Which biaxial strain in the (111) plane gives TaMo (CsCl type) a Fermi velocity of 7.374 ×10⁵ m/s, to within 0.010 ×10⁵ m/s? PBE runs in FLEUR MaX-R8.1 settle this. The accessible settings are limited to 0, +0.5, +1 and +1.5 %.

At 0 % the first run gives 7.518 ×10⁵ m/s. An extreme setting was tried first, and its value is too high. The search therefore moves to the remaining side, starting with +1 %, which yields 7.380 ×10⁵ m/s. That is within the tolerance. The search stops here, after two runs.